At what share of Ga replaced by Al does the bulk modulus of Ga6PN5 (Cm) come to 166 GPa, within a tolerance of 1 GPa? Calculations with SevenNet-l3i5 in SevenNet 0.13.0 are used to find out. Calculations for this entry are available only at 0, 33.3, 50, 83.3 and 100 %.

Starting at 83.3 %, the calculation gives 160 GPa. That falls short of the target, but one run alone does not reveal the direction to take. A second run at 50 % yields 148 GPa. By a linear estimate from the last two runs, the target should lie near 100 %. Using the closest available setting, 100 %, gives 166 GPa. With this the result falls inside the tolerance, so no further runs are needed.